Which of 13 films that contain silicon has a minimum direct gap of 3.000 eV, within 0.100 eV? The minimum direct gap is calculated with PBEsol in the unnamed plane-wave code, one candidate at a time.

The following table shows the mean nearest-neighbour distance of each candidate. These values come from earlier calculations.

```json
[
  {"candidate": "Cu2SiTe3(100)", "crystal structure": "Imm2", "film": "4.2 Å", "mean nearest-neighbour distance (Å)": 2.464},
  {"candidate": "ZnSiO3(11-20)", "crystal structure": "R-3", "film": "7.1 Å", "mean nearest-neighbour distance (Å)": 1.760},
  {"candidate": "Si3Ge4C(11-20)", "crystal structure": "R3m", "film": "3.7 Å", "mean nearest-neighbour distance (Å)": 2.169},
  {"candidate": "TaSiC2(11-20)", "crystal structure": "P3m1", "film": "6.4 Å", "mean nearest-neighbour distance (Å)": 1.897},
  {"candidate": "Si4GeC(11-20)", "crystal structure": "P3m1", "film": "3.6 Å", "mean nearest-neighbour distance (Å)": 2.048},
  {"candidate": "SiGeO4(110)", "crystal structure": "I4_1md", "film": "8.6 Å", "mean nearest-neighbour distance (Å)": 1.767},
  {"candidate": "ZnSiSb2(11-20)", "crystal structure": "R3m", "film": "4.3 Å", "mean nearest-neighbour distance (Å)": 2.517},
  {"candidate": "Zr5Si5S4O16(001)", "crystal structure": "–", "film": "13 Å, S at the surface", "mean nearest-neighbour distance (Å)": 1.798},
  {"candidate": "Y2Si2O7(110)", "crystal structure": "C2/m", "film": "16.1 Å", "mean nearest-neighbour distance (Å)": 1.739},
  {"candidate": "Si7C(010)", "crystal structure": "Cm", "film": "3.6 Å", "mean nearest-neighbour distance (Å)": 2.040},
  {"candidate": "SiS2(110)", "crystal structure": "I-42d", "film": "13.6 Å", "mean nearest-neighbour distance (Å)": 2.100},
  {"candidate": "Sc2Si2O7(110)", "crystal structure": "C2/m", "film": "5.1 Å", "mean nearest-neighbour distance (Å)": 1.706},
  {"candidate": "HfSiO4(110)", "crystal structure": "I4_1/amd", "film": "11.6 Å", "mean nearest-neighbour distance (Å)": 1.716}
]
```

Past calculations on films that contain silicon point to a trend. A larger mean nearest-neighbour distance mostly comes with a smaller minimum direct gap. This guides the choice of candidates.

The first candidate is Cu2SiTe3(100). Its minimum direct gap comes out at 0.639 eV. The result falls short. We turn to a crystal with a smaller mean nearest-neighbour distance: Si7C(010), at 2.040 Å. Its result is 0.824 eV. This is below the target. A candidate with a smaller mean nearest-neighbour distance should help, and Sc2Si2O7(110) has one, at 1.706 Å. Its result is 3.772 eV. A straight line through the last two results puts the target at a mean nearest-neighbour distance of about 1.793 Å. Of the candidates left, Zr5Si5S4O16(001) comes nearest, at 1.798 Å. It gives 1.681 eV. Following a straight line through the last two points leads to a mean nearest-neighbour distance of about 1.740 Å. Among the remaining crystals, Y2Si2O7(110) is closest, at 1.739 Å. It yields 4.289 eV. By a linear estimate, the target sits at a mean nearest-neighbour distance of about 1.768 Å. The best match left is SiGeO4(110), whose mean nearest-neighbour distance is 1.767 Å. The calculation gives 3.010 eV. It lies within the tolerance, so this is the crystal that was sought. The search took six runs.